Which of 14 crystals that contain tin has a formation energy of −1.95 eV/atom, within 0.10 eV/atom? We calculate the formation energy for one candidate at a time, with HSE06 in VASP. Here is the mean nearest-neighbour distance of each candidate, as found in earlier calculations.

```
candidate        structure  mean nearest-neighbour distance (Å)
Be2SiSnAs4             I-4                               2.3113
SnSiO4                 R3m                               1.6970
MgSnPbSe3             P3m1                               2.9037
TaIrSn        half-Heusler                               2.6735
Cu2HgSnSe2S2          Fmm2                               2.4106
MgIn2SnAs4              P1                               2.6078
CaSn3Se4             Pm-3m                               2.9991
SnO2                P6_222                               1.9192
CaSn2O5               C2/c                               2.0009
Zr3SnO8               Immm                               2.0787
Mg4ZnSnO6            P-3m1                               2.1470
Cd2SiSnP4              I-4                               2.3674
BaScNbSnO6             R3m                               2.1049
Ag2HgSnTe3S             Cc                               2.6216
```

We can use a trend from earlier results: in crystals that contain tin, a larger mean nearest-neighbour distance usually comes with a higher formation energy. The calculation for CaSn3Se4, the first candidate, gives −0.85 eV/atom. Too high. We pick a crystal with a smaller mean nearest-neighbour distance, MgIn2SnAs4 (2.6078 Å), and get −0.38 eV/atom. The result for MgIn2SnAs4 moved away from the target, against the rule of thumb, so mean nearest-neighbour distance is not all that counts. We continue the search. Since the value is too high, the next candidate has a smaller mean nearest-neighbour distance: CaSn2O5 with 2.0009 Å, giving −2.00 eV/atom. So this is the crystal we wanted, found after three runs.